The task was to find which of 11 crystals that contain lanthanum had a volume per atom of 25.838 Å³, within 0.500 Å³. The volume per atom was calculated with SevenNet-l3i5 in SevenNet 0.13.0 for one candidate at a time. The known mean atomic mass of the candidates is listed in the next table.

| candidate | structure | mean atomic mass (u) |
|---|---|---|
| LaScAlInO6 | I-4 | 42 |
| NaLaSn2O6 | Amm2 | 50 |
| LaZn2Al2 | P-3m1 | 65 |
| CsLaTi2Te6 | P-6m2 | 113 |
| LaNb2AgO7 | I-4m2 | 50 |
| La2SeSO | Pmn2_1 | 81 |
| LaMg2NbO6 | Fm-3m | 38 |
| LaCo2B2 | I4/mmm | 56 |
| LaFe3Si2 | P6/mmm | 60 |
| RbLaIrO4 | I4mm | 69 |
| La2TiInO6 | R-3 | 54 |

Among crystals that contain lanthanum, a higher mean atomic mass had mostly come with a larger volume per atom in earlier results, so this trend was followed when picking candidates.

The first calculation was for La2TiInO6, and the result was 13.486 Å³. To bring the value up, a candidate with a higher mean atomic mass was needed. The choice was CsLaTi2Te6, at 113 u, and its result was 30.692 Å³. The value was too high. The next candidate therefore had a lower mean atomic mass: La2SeSO, with 81 u, which gave 24.403 Å³. The search was stopped because no untried candidate had a mean atomic mass between 81 u and 113 u, which was the range where the results and the search rule placed the wanted crystal. The nearest value found was 24.403 Å³, for La2SeSO.